## Searching crystals of four elements for a given mean nearest-neighbour distance

The aim is to find, among 14 crystals of four elements, a crystal whose mean nearest-neighbour distance is 2.6053 Å to within 0.0500 Å. Candidates were calculated one after another using MACE-MPA-0 in MACE 0.3.16. Each candidate is listed below together with its known mean atomic mass.

| candidate | structure | mean atomic mass (u) |
|---|---|---|
| Sr2AlSbO6 | Fm-3m | 42.00 |
| CsPbI2Br | P4/mmm | 134.76 |
| GaPbBO4 | Pnma | 50.25 |
| Li2GaBiO4 | P-3m1 | 44.57 |
| Ca2CuSbO4 | P4/mmm | 41.18 |
| Si3GeSn2C4 | R3m | 44.23 |
| MnCoPtRu | P4mm | 102.51 |
| AlGaIn6P8 | Amm2 | 64.59 |
| CuAgPtSn | F-43m | 121.30 |
| KTa2AgO6 | P4/mmm | 60.49 |
| AlGa2InO6 | P-3m1 | 37.72 |
| HfTeH2O6 | R-3 | 40.41 |
| TaVCN | Cm | 64.48 |
| MgPb4Se4S | I4mm | 120.10 |

In earlier results for crystals of four elements, crystals with a higher mean atomic mass have mostly shown a larger mean nearest-neighbour distance. This observation is used to choose among the candidates. The first candidate is Si3GeSn2C4, whose mean nearest-neighbour distance comes out as 2.0422 Å. The value lies below the target. MnCoPtRu, whose mean atomic mass is higher at 102.51 u, is therefore calculated next and gives 2.5893 Å. The result falls within the tolerance, so this crystal is the one that was looked for, and the search ends after two runs.